The aim is to find the strain along [110] under uniaxial stress at which the uniaxial stress of TaNb3B4 (Pm-3m) reaches -2.93 GPa, within 0.60 GPa. Calculations with SG4 in VASP are used to answer this. Calculations are available only at the settings -1.6, -0.8, +0.8 and +1.6 %.

A first calculation at +1.6 % gives a value of 5.67 GPa.

It is established that more stretching needs more tensile stress. Since the value so far is too high, the search moved to +0.8 %, where the calculation gave 2.89 GPa.

A linear estimate from the last two results places the target near -0.87 %. The closest setting that can be used is -0.8 %, and it yields -2.99 GPa.

Since this value is within the tolerance of the target value, no further runs are needed.